This search goes through 11 crystals that contain indium until one reaches a band gap of 1.170 eV within 0.060 eV. Calculations use PBE in PySCF, one candidate at a time. All calculations start from structures relaxed with PBEsol. The mean atomic mass is available for each candidate beforehand:

```
candidate,structure,mean atomic mass (u)
AlIn2SbAs2,P3m1,88
AlIn3P4,P-43m,62
In2O3,R-3c,56
In3Ag6Au5,P3m1,141
HfIn,Pnma,147
YAlInN3,P3m1,45
In5Au3Sn3Sb,Amm2,137
Ga2InBN4,P3m1,40
Al3InAs2P2,Pmm2,51
AlGa3In2As6,P3m1,76
YInH6O6,P-6,22
```

Previous results for crystals that contain indium show mean atomic mass and band gap moving in opposite directions in most cases, with a higher mean atomic mass usually paired with a smaller band gap. This guides the selection.

For HfIn, the first candidate, the calculated band gap is 0.000 eV.

The result is below the target. We move to a lower mean atomic mass and try AlIn2SbAs2 (88 u), which gives 0.000 eV.

Below the target, so the search turns to a lower mean atomic mass. YAlInN3, at 45 u, yields 1.582 eV.

Joining the last two results by a straight line gives a mean atomic mass of about 56 u. In2O3, with 56 u, is nearest among those left and yields 1.187 eV.

This crystal matches the target of 1.170 eV, and the search ends after four runs.